**Finding the shear strain between [100] and [010] at which HfTiO4 (Pmmm) reaches a set effective hole mass**

Using PBE in VASP 6.6.1, runs at several settings of shear strain between [100] and [010] are made until the effective hole mass of HfTiO4 (Pmmm) lies within 0.010 mₑ of 2.581 mₑ. The setting must be one of 0, +2.25, +4.5 and +6.75 %, as no other runs are possible.

Starting at +4.5 %, the result is 2.455 mₑ.

The result lies below the target. To find the direction, a second run is made at 0 %: 2.349 mₑ.

Turning around after the wrong step, the run at +6.75 % gives 2.586 mₑ.

Since this lies within the tolerance of the target value, no further runs are needed.